We searched for the pressure at which GaInCu2S4 (I-42m) had a minimum direct gap of 0.493 eV, allowing a deviation of 0.010 eV. All runs used PBEsol in VASP. We could only run calculations at 0, 1.5, 3, 4.5 and 6 GPa, so we limited the search to these settings.

As a starting point we chose 0 GPa. The result was 0.261 eV. We had started at one end of the range, and the result there was already too low. Because no setting lay further out on that side, the search could only continue in the other direction. The next run used 3 GPa and returned 0.385 eV.

We drew a straight line through the last two results. It crossed the target at about 5.6 GPa, so we ran the nearest available setting, 6 GPa, and got 0.496 eV. This met the target of 0.493 eV within the tolerance, so we stopped.